Search among crystals that contain nitrogen for a crystal with a given band gap

Using VASP with B3LYP, I determine which of 11 crystals that contain nitrogen has a band gap of 3.9 eV, to within 0.2 eV, by calculating one candidate after another. For the structures, I used those obtained earlier by relaxation with PBEsol.

Known beforehand is the mean atomic mass of each candidate, as listed here:

```
candidate         mean atomic mass (u)
CaMg2N2 (P-3m1)                   23.3
GaN (wurtzite)                    41.9
Sn3N4 (Fd-3m)                     58.9
InAlN2 (P3m1)                     42.5
CuCSN (R3m)                       30.4
BN (zinc blende)                  12.4
BN (wurtzite)                     12.4
ScN (P6_3/mmc)                    29.5
Si2GeN4 (Pm)                      26.4
Al2InN3 (I-4m2)                   35.1
ScAl3N4 (Cm)                      22.7
```

Guide for the search: among crystals that contain nitrogen, earlier results show that a higher mean atomic mass mostly comes with a smaller band gap.

Run 1: Al2InN3, with a band gap of 3.5 eV. Since the result falls short of the target, I choose CuCSN, with a lower mean atomic mass of 30.4 u. It yields 3.7 eV. This crystal is the one I was looking for, so the search ends here.